## Search over strain along [100] under uniaxial stress for a target uniaxial stress of Al2Ru (Fddd)

Goal: the strain along [100] under uniaxial stress at which the uniaxial stress of Al2Ru (Fddd) reaches -3.2 GPa, within 0.7 GPa. Calculations use r2SCAN in VASP. The available settings are -2, -1, +1 and +2 %. No others can be run.

Run 1, at +1 %: 3.2 GPa.

Current value: too high. Since more stretching needs more tensile stress, the search moves toward -2 %. The run at -2 % gives -7.1 GPa.

Drawing a straight line through the two latest runs points to about -0.9 %. So the next run is at -1 %, which gives -3.4 GPa.

This is close enough. The search is complete after three runs.

The table below gives every run described above, in order.

<table>
<tr><th>strain (%)</th><th>uniaxial stress (GPa)</th></tr>
<tr><td>1</td><td>3.2</td></tr>
<tr><td>-2</td><td>-7.1</td></tr>
<tr><td>-1</td><td>-3.4</td></tr>
</table>